The task was to identify which of 10 crystals of space group P-43m has a longitudinal speed of sound of 9.9 km/s within 0.3 km/s. The longitudinal speed of sound was computed successively for individual candidates with r2SCAN in VASP 6.6.1. For all candidates, the mean atomic mass is known in advance, as listed below.

| candidate | mean atomic mass (u) |
|---|---|
| Cu3AsSe4 | 73 |
| Ge7Sn | 78 |
| Hg3PbTe4 | 165 |
| Al4As3P | 45 |
| BeCu3S4 | 41 |
| SiGe4Sn3 | 84 |
| CdHg3Te4 | 153 |
| Al4SbAs3 | 57 |
| B4PN3 | 15 |
| Al4PN3 | 23 |

Earlier results for crystals of space group P-43m show that those with a higher mean atomic mass mostly have a lower longitudinal speed of sound. This trend was used to guide the choice among the candidates.

We began with Al4As3P, for which the longitudinal speed of sound is 6.5 km/s.

With the value below the target, the search moved to B4PN3, a crystal with a lower mean atomic mass (15 u), which gives 14.2 km/s.

With the value above the target, the search moved to BeCu3S4, a crystal with a higher mean atomic mass (41 u), which gives 5.7 km/s.

A straight line through the two most recent results meets the target at a mean atomic mass near 28 u. The nearest remaining candidate, Al4PN3 with 23 u, gives 9.9 km/s.

With the tolerance met, this crystal is identified as the one sought.